The question here is the strain along [0001] under uniaxial stress at which YAl3O6 (R3) attains a minimum direct gap of 7.029 eV, within 0.007 eV, and it is answered by calculations with HSE06@PBE in GPAW. Prior to the calculations, r2SCAN was used to relax the crystal structures. Runs could be performed at 0, +0.8, +1.6 and +2.4 % and at no other settings.

The first run, at +0.8 %, gives 6.987 eV. This is too low, and one run does not show which way to go, so a second run is made at 0 %. It gives 6.935 eV. On a straight line through the two latest results, the target falls at about +1.45 %, and the run at +1.6 %, the nearest available setting, gives 7.032 eV. Since this is within the tolerance of the target value, the search was complete after three runs.